Matching a wanted elastic constant C44 within crystals that contain tantalum

Candidates come from a set of 11 crystals that contain tantalum, and PET-OMAD-S calculations in UPET give the elastic constant C44 of each in turn until one reaches 96.59 GPa, within 4.00 GPa.

The following table lists the formation energy for each candidate, taken from earlier calculations.

| candidate | formation energy (eV/atom) |
|---|---|
| Ta6AlGeC4 (P-6m2) | −0.609 |
| TaVN2 (P321) | −1.235 |
| Ta3WSi4C8 (I-4m2) | 0.210 |
| Ta3SiGe2 (P-3m1) | −0.048 |
| TaNbC2 (P3m1) | −0.662 |
| TaNb2WC4 (R3m) | −0.442 |
| TaC (WC type) | −0.255 |
| Zr3Ta2Nb2N7 (R3m) | −1.499 |
| TaNbB2 (P4/mmm) | −0.612 |
| Ta2NbCN2 (P-6m2) | −1.022 |
| TaIr3 (Cu3Au type) | −0.691 |

For crystals that contain tantalum, earlier results indicate that the formation energy and the elastic constant C44 mostly move in opposite directions. The search therefore picks candidates by their formation energy.

1. For the first candidate, Ta3WSi4C8, the calculation yields an elastic constant C44 of 68.98 GPa.
2. The result lies below the target. We move to a lower formation energy and take TaC (−0.255 eV/atom), which yields 96.46 GPa.

The search therefore ends with this crystal as the one sought.